Locating a wanted density of states near the Fermi level among crystals that contain ruthenium

The task is to find which of 11 crystals that contain ruthenium has a density of states near the Fermi level of 1.3 states/eV per atom, to within 0.1 states/eV per atom. Calculations with PBEsol in the unnamed plane-wave code give the density of states near the Fermi level of one candidate at a time. We already know the mean atomic mass of every candidate and list it below.

| candidate | structure | mean atomic mass (u) |
|---|---|---|
| Nb7Ru | I4/mmm | 94 |
| TiGaRu2 | P4/mmm | 80 |
| Ba2TiRuO6 | Fm-3m | 52 |
| Ru3MoSi2 | P4/mmm | 76 |
| SrCdRuO4 | I4mm | 52 |
| TiAgIrRu | P3m1 | 112 |
| TaRuGe2 | Heusler | 107 |
| FeNi3PtRu3 | P-4m2 | 91 |
| IrRu3 | P6_3/mmc | 124 |
| NbRu | WC type | 97 |
| Ru4N | Pm-3m | 84 |

The choice follows a trend from earlier results for crystals that contain ruthenium: those with a higher mean atomic mass mostly have a higher density of states near the Fermi level. The search starts with Ru4N, whose density of states near the Fermi level comes out at 1.1 states/eV per atom. The value lies below the target, and NbRu, with a higher mean atomic mass of 97 u, comes next. The calculation yields 1.1 states/eV per atom. Too low, so we pick a crystal with a higher mean atomic mass. The choice is TiAgIrRu, at 112 u, which gives 1.3 states/eV per atom. This crystal fits the target of 1.3 states/eV per atom, and the search concludes after three runs in total.